In this exercise we ask at which biaxial strain in the (0001) plane the density of AlGa5As6 (R3) reaches 4.841 g/cm³, within 0.010 g/cm³. We answer it with PBEsol calculations in the unnamed plane-wave code. For this exercise, a calculation can be done at 0, +1.2, +2.4 and +3.6 %, but not in between or beyond these values.

As a starting point we take 0 %, which gives 5.035 g/cm³. The value so far is too high. Since stretching a crystal usually lowers its density, the next setting should be +1.2 %. It gives 4.939 g/cm³.

From the last two results, a straight line suggests about +2.4 %. So we try +2.4 %, the nearest available setting. The result is 4.845 g/cm³. We are within the tolerance now, and the search stops.

All of the runs so far are collected in the following table, listed in the order they were made.

| strain (%) | density (g/cm³) |
|---|---|
| 0 | 5.035 |
| 1.2 | 4.939 |
| 2.4 | 4.845 |